At which biaxial strain in the (0001) plane does the density of Y2C (R-3m) reach 4.482 g/cm³, within 0.010 g/cm³? This is answered by calculations with PET-OMat-S in UPET. Calculations are available only at the following settings: 0, +1.5, +3 and +4.5 %.

The first run, at 0 %, gives 4.584 g/cm³. Because stretching a crystal usually lowers its density, a result that is too high tells us which side to search next. The protocol takes +1.5 % and obtains 4.485 g/cm³. The target is reached at +1.5 %, where the calculation gives 4.485 g/cm³. In all, two runs were made.